## Finding a target formation energy among crystals of space group R3

Which of 10 crystals of space group R3 has a formation energy of -2.83 eV/atom, within 0.10 eV/atom? We calculate the formation energy for one candidate at a time, with r2SCAN in the unnamed code. Below is the mean nearest-neighbour distance of each candidate, as found in earlier calculations.

\begin{tabular}{lr}
\hline
candidate & mean nearest-neighbour distance (Å) \\
\hline
Gd3GaO6 & 2.0983 \\
TiZn2GeO6 & 1.8970 \\
ScAl3O6 & 1.8826 \\
LuAl2GaO6 & 1.9234 \\
Pt3TeO6 & 2.0227 \\
TiZn2PbO6 & 1.9629 \\
TiZn2SnO6 & 1.9588 \\
Si13Sn & 2.3669 \\
HfTiInCuO6 & 1.9821 \\
Lu3ScAl2Ga2O12 & 1.9562 \\
\hline
\end{tabular}

Earlier results for crystals of space group R3 show a pattern. Those with a larger mean nearest-neighbour distance mostly have a higher formation energy. We use this to choose the next candidate.

The search begins with Lu3ScAl2Ga2O12, which gives -3.23 eV/atom. The result is too low. A crystal with a larger mean nearest-neighbour distance should help. We choose Pt3TeO6, at 2.0227 Å, and get -0.26 eV/atom. Linear estimate puts the mean nearest-neighbour distance at about 1.9652 Å, so TiZn2PbO6 (1.9629 Å) is next. It gives -1.90 eV/atom. Too high. We need a smaller mean nearest-neighbour distance, so we take TiZn2SnO6 (1.9588 Å). It gives -2.16 eV/atom. The search ends here without a match. From the results so far and the rule behind the search, the wanted crystal should have a mean nearest-neighbour distance between 1.9562 Å and 1.9588 Å. No untried candidate falls in that range. The closest result was that of Lu3ScAl2Ga2O12, at -3.23 eV/atom.